This search targets a maximum zone-centre phonon frequency without LO shift of 267.2 cm⁻¹, within 0.6 cm⁻¹, for Ge3Sn (P-3m1). The variable is the biaxial strain in the (0001) plane, and PBEsol calculations in the unnamed code supply each value. We restrict the runs to -1.6, -0.8, 0, +0.8 and +1.6 %, and no intermediate settings are computed.

The search starts at +1.6 %, where the result is 263.7 cm⁻¹. With the first run at the edge of the range and its value too low, every remaining candidate lies on one side. The search turns to +0.8 % and obtains 267.0 cm⁻¹. This is within the tolerance of the target value, so the search ends.